### Which biaxial strain in the (001) plane brings MnFeNi6 (P4/mmm) to the set mean nearest-neighbour distance

For MnFeNi6 (P4/mmm), the biaxial strain in the (001) plane is varied until the mean nearest-neighbour distance is 2.42 Å within 0.01 Å. Each run is a PBEsol calculation in VASP. We can run at -3, -2, -1 and 0 %, nothing in between.

First run at 0 % gives 2.46 Å.

Next run: -1 %, chosen because the value is too high and stretching a crystal usually moves its atoms apart. It gives 2.45 Å.

Right direction, but too short a step. Going further, to -2 %, gives 2.42 Å.

Target reached within the tolerance after three runs, so no further runs are needed.